Volume per atom of CaLa2HfZn4 (R-3m) as a function of strain along [0001] under uniaxial stress

Sought here is the strain along [0001] under uniaxial stress at which CaLa2HfZn4 (R-3m) attains a volume per atom of 23.94 Å³, within 0.02 Å³, as calculated with MACE-MPA-0 in MACE. For this search, the permitted settings are -1, 0, +1 and +2 % and no others.

The first run, at 0 %, gives 23.70 Å³.

So far the value is too low. Since stretching a crystal usually gives it more volume, the next setting lies on the side that corrects this, and +2 % gives 23.95 Å³.

That is close enough to 23.94 Å³, so the search stops after two runs.

An interpolation between the runs places exactly 23.94 Å³ at about +1.92 %.